# Finding the strain along [1-100] under uniaxial stress at which GaN (wurtzite) has the volume per atom we want

Which strain along [1-100] under uniaxial stress brings the volume per atom of GaN (wurtzite) to 11.68 Å³? We accept anything within 0.02 Å³. To find out, we run PET-OMat-S in UPET 0.3.1. There are runs at -2.4, -1.2, 0, +1.2 and +2.4 %. Those are the only settings we can use.

Start with -2.4 %. The value comes out at 11.59 Å³.

The value came out too low. What we know is that stretching a crystal usually gives it more volume. So 0 % is the sensible next step. It gives 11.76 Å³.

The last two runs define a straight line. That line reaches the target around -1.1 %. So we go to -1.2 %, which gives 11.67 Å³.

That is close enough to the target. The search took three runs.